We want the biaxial strain in the plane normal to [001] at which Sn (diamond) has a pressure of 0.8 GPa, to within 0.1 GPa. The runs use PBE in the unnamed plane-wave code. The available settings are -2.6, -1.84, -0.73 and +1.17 %. There are no runs at any other setting.

We start at +1.17 %. That gives -0.4 GPa. The value so far is too low. Since stretching a crystal lowers the pressure in it, the next setting to try is -1.84 %, on the side that this points to. It gives 0.7 GPa. This lies within the tolerance of the target, and the search is done.